### Progress on screening crystals that contain sulfur by longitudinal speed of sound

Which of these 14 crystals that contain sulfur has a longitudinal speed of sound of 2.90 km/s, within 0.10 km/s? We calculate the longitudinal speed of sound one candidate at a time with r2SCAN in GPAW. Earlier calculations already give the volume per atom of each candidate, listed below.

```
candidate     structure  volume per atom (Å³)
ZnS         zinc blende                19.452
Zn2Hg2SeS3         Pmm2                23.420
ZnHgSeS            Pmm2                24.241
Li2S               Pnma                14.539
ZnAlAsS             R3m                21.236
AlGaIn2S6            R3                19.872
Ga2AgAsS2         I-4m2                22.201
Cd4TeSeS2          P3m1                28.424
Li3SbS4           P-43m                29.024
SnS2              I-42d                28.607
HgS            wurtzite                26.361
Zn2HgTe2S          P3m1                27.496
Cs4SeS             R-3m                47.740
ZnIn2S4           P-42m                23.961
```

In earlier results for crystals that contain sulfur, those with a larger volume per atom have tended to show a lower longitudinal speed of sound, and we use that to choose the next candidate. First up is Zn2Hg2SeS3, with a longitudinal speed of sound of 3.87 km/s. The result is above the target, so the next pick has a larger volume per atom. That is Li3SbS4, with 29.024 Å³, and it gives 3.03 km/s. That is too high, so we moved to a crystal with a larger volume per atom: Cs4SeS, at 47.740 Å³. It gives 2.40 km/s. After three runs, we have not found the crystal we were looking for. The results and the search rule point to a volume per atom between 29.024 Å³ and 47.740 Å³, aiming at 2.90 km/s, yet no candidate left to try has a value there. Of everything computed, Li3SbS4 came closest with 3.03 km/s.